The volume per atom of MnFeNi3Pd3 (Amm2) depends on the strain along [010] under uniaxial stress. Which strain along [010] under uniaxial stress gives 13.203 Å³, within 0.004 Å³? PBE calculations in VASP are used to find out. Runs are available only at -0.75, 0, +0.75 and +1.5 %.

The first run is at 0 %. It gives 13.143 Å³. The value so far is too low. Since stretching a crystal usually gives it more volume, the next setting is +1.5 %. It gives 13.202 Å³. That is close enough to 13.203 Å³. Search done after two runs.